Among 11 crystals that contain germanium, a crystal with an elastic constant C12 of 254.73 GPa is sought, within a tolerance of 9.00 GPa. Each candidate is calculated in turn, with PBEsol in the unnamed plane-wave code. The candidates and their volume per atom, as obtained in earlier calculations, are as follows.

```
candidate,structure,volume per atom (Å³)
W6Si2Ge,P-62m,14.71
ThGeSe,I4/mmm,23.33
HfCo4Ge6,I-42m,14.45
BaAuSi2Ge,I4mm,20.78
Ni2Ru2SiGe,P4mm,12.42
ZnCu2GeSe4,I-4,21.39
TiTaGe,I4/mmm,16.67
Mn3Ge2Sn,P6/mmm,15.40
GeSn4Te5,I4,30.16
Ge11Sn3,R3m,25.33
ZnCu2GeS4,I-42m,18.18
```

Previous results for crystals that contain germanium point to an opposing tendency, namely that a larger volume per atom mostly accompanies a lower elastic constant C12. This informs the choice.

For BaAuSi2Ge, the first candidate, the calculation gave 70.97 GPa. As the value is too low, the search moved to a smaller volume per atom, choosing Ni2Ru2SiGe (12.42 Å³). The calculation gave 252.64 GPa. The result matches the target of 254.73 GPa, so this is the crystal that was looked for. The search took two runs.